Sought: the pressure at which HfO2 (P4_2/nmc) has a lattice parameter a of 3.5142 Å, within 0.0020 Å. Calculated with LDA in Quantum ESPRESSO 7.5. The available settings are limited to 0, 2.5, 5 and 7.5 GPa.

At 0 GPa the result is 3.5361 Å.

So far the result is too high, and because pressure usually shortens the lattice parameters, the search moves to 5 GPa: 3.5154 Å. That is close enough to the target, so the search stops here.